Worked exercise: setting the minimum direct gap of YScAl2N4 (Pmm2) through the biaxial strain in the (001) plane

Task: find the biaxial strain in the (001) plane that gave YScAl2N4 (Pmm2) a minimum direct gap of 1.61 eV, to within 0.02 eV. The calculations were done with HSE03 in VASP 6.6.1. Before these calculations, the crystal structures had been relaxed with PBE. The available settings were -3, -2, -1 and 0 %, and no calculations were made between or beyond them.

At 0 %, the first calculation gave 1.83 eV. With the first run at the end of the available range and its result too high, every remaining candidate lay on one side. We took -1 % next and obtained 1.73 eV. Drawing a straight line through the last two results, we estimated the target at about -2.2 %. We ran at -2 %, the nearest available setting, and obtained 1.62 eV. This fell within the tolerance, so the search was complete after three runs.